Among 12 crystals that contain tantalum, we look for an elastic constant C33 of 125.7 GPa within 20.0 GPa, calculating one candidate after another with MACE-MPA-0 in MACE 0.3.16.

Earlier calculations already provide the volume per atom for every candidate, listed here.

| candidate | structure | volume per atom (Å³) |
|---|---|---|
| TaVC2 | P-3m1 | 10.6 |
| Rb2KTa3O9 | P3m1 | 13.5 |
| Li2TaSbO6 | R-3 | 10.9 |
| TaPt2 | I4/mmm | 16.5 |
| Ba3Ta2O8 | R-3m | 18.4 |
| TaAgS3 | R3c | 20.3 |
| TiTa2SiC2 | P-3m1 | 12.7 |
| TiTa2NbCo8 | R3m | 12.7 |
| TiTa2VC4 | P4/mmm | 10.4 |
| TaNbAsP | P3m1 | 16.3 |
| Ta2InCuO6 | R32 | 12.6 |
| TaNbP2 | P-6m2 | 15.5 |

Earlier results for crystals that contain tantalum show that those with a larger volume per atom mostly have a lower elastic constant C33. This guides the choice of candidates.

1. The first result, for TaPt2, is 466.0 GPa.
2. This is too high, so the next candidate has a larger volume per atom: TaAgS3, with 20.3 Å³. It gives 90.3 GPa.
3. Too low. The next choice is Ba3Ta2O8, whose volume per atom of 18.4 Å³ is smaller, and its result is 163.3 GPa.

Status: no match found. The rule guiding the search, together with the results so far, puts the required volume per atom between 18.4 Å³ and 20.3 Å³. None of the candidates not yet computed lies there. Closest result: TaAgS3, with 90.3 GPa.